### Selecting one of the crystals of four elements by its effective electron mass

Among 9 crystals of four elements, I looked for one with an effective electron mass of 1.58 mₑ (within 0.01 mₑ), calculating candidates one by one with PBEsol in SIESTA 5.4.2. Before these calculations, the structures were relaxed with a different method, PBE.

Earlier calculations provide the band gap for every candidate, as shown in the following table.

| candidate | structure | band gap (eV) |
|---|---|---|
| Ba2TaBiO6 | R-3 | 2.554 |
| AlGaSnO5 | P2/m | 1.825 |
| CaZnCd2O4 | P3m1 | 0.583 |
| Mg2ZnHgO4 | Amm2 | 0.705 |
| NaSn2BiO6 | P4mm | 0.560 |
| SrCaZr2O6 | P4/mmm | 3.157 |
| LaAl2BiO6 | I-42m | 2.448 |
| Cs2LiSbBr6 | Amm2 | 0.419 |
| KScZr2O6 | Amm2 | 3.284 |

The choice of the next candidate is guided by earlier results for crystals of four elements, in which a larger band gap mostly coincided with a larger effective electron mass.

The first candidate is CaZnCd2O4, with a calculated effective electron mass of 0.18 mₑ.

The value is too low. Moving to a larger band gap, the next candidate was KScZr2O6, with 3.284 eV, and it gave 1.57 mₑ.

The result agrees with 1.58 mₑ, which identifies this crystal as the one sought.